**Finding the share of Se replaced by Te that gives ZrTiSe4 (single layer) a wanted mean nearest-neighbour distance**

Question: what share of Se replaced by Te gives ZrTiSe4 (single layer) a mean nearest-neighbour distance of 2.619 Å, within 0.006 Å? Runs at several settings with PBE in VASP 6.6.1 answer it. The available settings are 0, 25, 50, 75 and 100 %. Runs at other values are not possible.

The first run, at 25 %, gives 2.635 Å. The value is above the target. With a single point the direction is not yet known, so we try 50 % next and get 2.684 Å. The direction was wrong, so we turn around and run at 0 %. The result is 2.607 Å. No available setting meets the tolerance. The target 2.619 Å falls between the results of the neighbouring settings 0 % and 25 %. Of these, 0 % comes closest, at 2.607 Å. Drawing a straight line between the two results, the target would be reached at about 11 %.